Using GPAW with LDA, we calculate the band gap of 11 crystals of space group Pmm2 that contain nitrogen, one at a time, until one reaches 1.16 eV within 0.04 eV. Before the calculations, the structures were relaxed using PBE.

Each candidate's mean atomic mass is already available, as shown below.

| candidate | mean atomic mass (u) |
|---|---|
| Zr2HfVN4 | 58 |
| Al3Ga3As5N | 57 |
| TaCrCN | 65 |
| YScAl2N4 | 30 |
| GaInSbN | 80 |
| AlIn3N4 | 53 |
| YSc3In2N6 | 45 |
| TaNbCN | 75 |
| Al2GaInN4 | 37 |
| Y2AlGaN4 | 41 |
| YSc3Ga2N6 | 37 |

Earlier results for crystals of space group Pmm2 that contain nitrogen show that those with a higher mean atomic mass mostly have a smaller band gap, which guides our choice among them. We start with AlIn3N4, which gives 0.15 eV. Since the value falls short, we try Al2GaInN4, whose mean atomic mass is lower at 37 u. It gives 1.18 eV. This is the crystal we were after, which completes the search.